## The minimum direct gap of Ge2Sn2Te3S (Cm) as a function of biaxial strain in the (010) plane

Using PBE in VASP, we looked for the biaxial strain in the (010) plane at which the minimum direct gap of Ge2Sn2Te3S (Cm) comes to 0.38 eV, allowing a deviation of 0.01 eV. Calculations are available only at -2, -1, 0, +1 and +2 %, so the answer is limited to these settings.

The first run, at +1 %, gives 0.52 eV. The value is above the target, but a single run gives no direction, so we tried -1 % next and obtained 0.44 eV. The last two runs, joined by a straight line, suggest roughly -2.5 %, and the nearest setting we could use, -2 %, yields 0.37 eV. The result falls within the tolerance, so no further runs are needed. In total the search took three runs.

A complete list of these runs, in the order in which they were made, is given in the table that follows.

```
strain (%)  minimum direct gap (eV)
1                              0.52
-1                             0.44
-2                             0.37
```